Among 9 crystals with the cubic perovskite structure that contain hydrogen, one with a shear modulus of 35.11 GPa, within 1.00 GPa, is sought. The shear modulus is obtained with PBEsol in VASP 6.6.1, one candidate per run.

The table lists the mean nearest-neighbour distance of each candidate, taken from earlier calculations.

```
candidate  mean nearest-neighbour distance (Å)
RbMnH3                                    2.16
CaFeH3                                    1.88
SrCuH3                                    2.01
CaCuH3                                    1.93
CsCaH3                                    2.46
KMgH3                                     2.15
CaLiH3                                    1.94
CsMnH3                                    2.23
BaLiH3                                    2.13
```

The candidates are crystals with the cubic perovskite structure that contain hydrogen. For such crystals with the cubic perovskite structure that contain hydrogen, earlier results link a larger mean nearest-neighbour distance with a lower shear modulus in most cases. The choice relies on this link. The search starts with CaLiH3, which gives 56.96 GPa. Above target. Next is RbMnH3, chosen for its larger mean nearest-neighbour distance (2.16 Å), with the result 33.42 GPa. Joining the two most recent results by a straight line indicates a mean nearest-neighbour distance of about 2.14 Å. Among those left, KMgH3 (2.15 Å) lies nearest and gives 33.76 GPa. Below target. Next is BaLiH3, chosen for its smaller mean nearest-neighbour distance (2.13 Å), with the result 43.22 GPa. No remaining candidate has a mean nearest-neighbour distance between 2.13 Å and 2.15 Å, which is where the results and the search rule place the wanted crystal. The search therefore ends without a match after four runs. Of the crystals computed, KMgH3 came closest, with 33.76 GPa.